Using PBE in CP2K 2026.2, we determine the biaxial strain in the (0001) plane at which NiRu (R-3m) attains a volume per atom of 12.711 Å³, to within 0.020 Å³. We compute this quantity only at -0.75, 0, +0.75 and +1.5 %.

Starting at 0 %, we obtain a value of 12.571 Å³. With the current value too low, we turn to +0.75 %, because stretching a crystal usually gives it more volume. This run yields 12.704 Å³. This run satisfies the tolerance and completes the search.